### Which of the crystals of space group Cmc2_1 has the wanted band gap

We have 15 crystals of space group Cmc2_1 and want one whose band gap is 3.463 eV, plus or minus 0.100 eV. One candidate at a time, we calculate it with PBEsol in CP2K. The table below lists the formation energy for every candidate, taken from earlier calculations.

```
candidate  formation energy (eV/atom)
Si2Ge3Sn                        0.060
B3SbP2                         -0.059
La2Ti2O7                       -3.397
Al2GaN3                        -1.183
Ti2N2O                         -1.897
Mg3Ge2O7                       -2.219
Sr2Nb2O7                       -3.000
K2SiO3                         -2.357
La2Si2O7                       -3.060
La2Zr2O7                       -3.487
YTaO4                          -3.326
Mg3Zr2O7                       -3.034
LuTaO4                         -3.270
Al2InN3                        -0.938
Ba2Nb2O7                       -2.967
```

We can lean on what is known for crystals of space group Cmc2_1. There, those with a higher formation energy have mostly shown a smaller band gap, and this guides the choice.

Let's begin with Al2GaN3. Its band gap is 3.153 eV. The result is below the target, so we pick a crystal with a lower formation energy, namely Ti2N2O at -1.897 eV/atom, and get 2.071 eV. Against what the rule of thumb suggests, Ti2N2O takes us further from the target, which shows the formation energy isn't the whole story. We're under the target, so the next candidate should have a lower formation energy. LuTaO4 has -3.270 eV/atom, and it comes out at 3.547 eV. This is close enough to the target of 3.463 eV, so the search can stop with this crystal.